Problem: at which biaxial strain in the (0001) plane does the mean nearest-neighbour distance of AlGa3In2Sb6 (P3m1) reach 2.6846 Å, within 0.0005 Å? We answer this with PET-MAD-S 1.6 calculations in UPET 0.3.1. Calculations are available only at the following settings: -0.5, 0, +0.5 and +1 %.

At 0 %, the first result is 2.6881 Å. So far the result is too high. We know that stretching a crystal usually moves its atoms apart. Following that, the next run uses -0.5 % and yields 2.6844 Å. We have reached the target of 2.6846 Å within the tolerance, so we stop.